### Which biaxial strain in the (001) plane brings AsPO4 (Pnma) to the wanted maximum zone-centre phonon frequency without LO shift

To find the biaxial strain in the (001) plane at which the maximum zone-centre phonon frequency without LO shift of AsPO4 (Pnma) comes to 1257.1 cm⁻¹ (within 0.6 cm⁻¹), I did a series of r2SCAN+rVV10 calculations with the unnamed code. For the setting itself, the options are limited to -2.4, -1.6, -0.8 and 0 %.

The run at 0 % came first, with 1262.3 cm⁻¹. After the first result came back too high at an end of the range, the search could only go one way. -1.6 % was next in line and returned 1256.0 cm⁻¹. The target lies between the results at -1.6 % and 0 %, so I tried -0.8 %, which lies between them. It gave 1259.1 cm⁻¹. Neither of the adjacent settings -1.6 % and -0.8 % gets within the tolerance, although 1257.1 cm⁻¹ lies between what they give. The best of them is -1.6 %, with 1256.0 cm⁻¹. By linear interpolation the target would be reached at about -1.32 %, which is not one of the available settings.